The aim is to find, among 11 crystals that contain selenium, a crystal whose band gap is 1.87 eV within 0.07 eV. Each candidate is calculated in turn with LDA (VWN) in FLEUR. The crystal structures were relaxed beforehand with HSE06. The table gives the mean atomic mass, already known, for every candidate.

| candidate | structure | mean atomic mass (u) |
|---|---|---|
| HgPb2SeS2 | P-3m1 | 126.35 |
| MgSe | wurtzite | 51.64 |
| CdSe | wurtzite | 95.69 |
| LiAlCd2Se4 | I-42m | 71.83 |
| MgPb2SeS2 | P-3m1 | 96.97 |
| Pb2SeS | P4/mmm | 131.36 |
| AlCd2AgSe4 | I-42m | 84.44 |
| Bi2SeO2 | I4/mmm | 105.79 |
| CdPb2SeS2 | P-3m1 | 111.65 |
| ZnAl2Se4 | I-42m | 62.18 |
| Ba3Se2S | Immm | 100.33 |

Earlier results for crystals that contain selenium link mean atomic mass and band gap: where the mean atomic mass is higher, the band gap is mostly smaller. This rule guides the search.

First up is CdSe, with a result of 0.32 eV. That is too low, so a crystal with a lower mean atomic mass comes next: MgSe, with 51.64 u. It gives 2.39 eV. A linear estimate puts the target near a mean atomic mass of 62.71 u, so ZnAl2Se4, the nearest remaining at 62.18 u, comes next. The result is 1.86 eV. This crystal meets the target within the tolerance, which ends the search.